Searching point defects in crystals that contain tin for a target substitution energy

Among 12 point defects in crystals that contain tin, we look for a substitution energy of -1.26 eV, within 0.10 eV. One candidate at a time, PBE calculations in Quantum ESPRESSO give the substitution energy.

The following table gives the change in volume per atom of the candidates, taken from earlier calculations.

```
candidate  crystal structure                      defect  change in volume (%)
Cu2ZnSnS4                I-4  Ga-doped, cell of 32 atoms                -1.829
SrSnO3      cubic perovskite  Bi-doped, cell of 40 atoms                 2.777
HfSi2SnO8              I-4m2   V-doped, cell of 48 atoms                -1.269
HfGe2SnO8                I-4  Al-doped, cell of 48 atoms                -0.009
SnO2                P4_2/mnm  In-doped, cell of 24 atoms                 1.674
SiSnC2                 I-42d  Pb-doped, cell of 32 atoms                 0.817
GeSn3O8                 Immm  Ta-doped, cell of 24 atoms                 1.058
Sn5C3                  P-43m  Ga-doped, cell of 32 atoms                -1.533
Cs2SnCl6               Fm-3m  Ba-doped, cell of 36 atoms                -3.676
CuAuSnBi                P3m1  Sb-doped, cell of 36 atoms                 0.126
GeSnTeS                  R3m  In-doped, cell of 28 atoms                -0.059
SiGeSn2                  R3m  Sb-doped, cell of 28 atoms                 0.340
```

Among point defects in crystals that contain tin, a larger change in volume per atom mostly goes with a higher substitution energy, according to earlier results. This guides which candidate we try. First comes Ga-doped Sn5C3, with a result of -0.61 eV. We need a lower result, so we take Ga-doped Cu2ZnSnS4, with a smaller change in volume per atom of -1.829 %. The calculation gives -0.69 eV. Since the value is too high, we try Ba-doped Cs2SnCl6, which has a smaller change in volume per atom (-3.676 %). It gives -1.20 eV. This crystal meets the target of -1.26 eV, so the search ends after three runs.